To find the strain along [1-100] under uniaxial stress that brings the volume per atom of TaWC2 (R-3m) to 10.706 Å³, within a tolerance of 0.008 Å³, a sequence of PBE calculations was run with CP2K 2026.2. Only the settings -0.8, 0, +0.8 and +1.6 % are accessible to the calculations, which restricts the comparison to these points.

The opening run is made at 0 % and returns 10.723 Å³.

The result so far was too high, and since stretching a crystal usually gives it more volume, the next run used -0.8 %, which gave 10.684 Å³. Although the neighbouring settings -0.8 % and 0 % bracket the target of 10.706 Å³, neither result lies within the tolerance, so no setting meets the requirement. Of the two, 0 % comes closest with 10.723 Å³, and linear interpolation places the target at about -0.35 %.